We searched 14 films with (010) faces that contain platinum for a surface energy of 2.36 J/m² (within 0.03 J/m²). The surface energy of each candidate was computed in turn with EAM in LAMMPS. The following table collects the mean nearest-neighbour distance for each candidate, as obtained in earlier calculations.

```
candidate        crystal structure   film  mean nearest-neighbour distance (Å)
Fe3CoNiPt(010)                Amm2  7.4 Å                                 2.48
Fe3NiPdPt(010)                Amm2  7.4 Å                                 2.54
Cu3AgPt2(010)                 Amm2  7.4 Å                                 2.59
CoCu5Pt(010)                    Cm  6.5 Å                                 2.50
FeCo2Pt(010)                  C2/m  5.2 Å                                 2.47
NiCu2Pt(010)                  C2/m  6.6 Å                                 2.50
TiAl2CoPt2(010)               Amm2  5.8 Å                                 2.65
CoNiPt(010)                   Imm2  3.6 Å                                 2.54
Al2CoPt2(010)                 Imm2  5.6 Å                                 2.62
CoNi2Pt2(010)                 Imm2  7.2 Å                                 2.51
Pd3Pt2(010)                   Immm  7.9 Å                                 2.70
AgAuPt2(010)                  C2/m  4.2 Å                                 2.63
AgAu2Pt3(010)                 Amm2  5.5 Å                                 2.62
Pt2Mo(010)                    Immm  9.8 Å                                 2.71
```

Among films with (010) faces that contain platinum, a larger mean nearest-neighbour distance has mostly gone together with a lower surface energy in earlier results. This trend guides which candidate we try next. We begin with Al2CoPt2(010), whose surface energy comes out at 1.76 J/m². This is too low, so we turn to a crystal with a smaller mean nearest-neighbour distance: FeCo2Pt(010), whose mean nearest-neighbour distance is 2.47 Å. It gives 2.56 J/m². A linear estimate from the two latest results points to a mean nearest-neighbour distance around 2.51 Å, and CoNi2Pt2(010) (2.51 Å) is the nearest candidate still left. It gives 2.36 J/m². With 2.36 J/m², CoNi2Pt2(010) lies close enough to 2.36 J/m², and the search ends after three runs.